Here the target is a density of 7.012 g/cm³ for CdSnO3 (R-3), within 0.004 g/cm³, and the quantity we vary is the strain along [0001] under uniaxial stress. Calculations are done with PBEsol in VASP 6.6.1. Keep in mind that calculations are available only at 0, +0.8, +1.6 and +2.4 %, so the answer has to be one of these settings.

A first run at 0 % gives 7.098 g/cm³. So far the result is too high. Recall that stretching a crystal usually lowers its density. Following that, we try +1.6 % next and obtain 7.039 g/cm³. From the last two runs, a linear estimate gives roughly +2.33 %. The closest available choice is +2.4 %, where we find 7.010 g/cm³. That is close enough to the target of 7.012 g/cm³, and the search ends after three runs.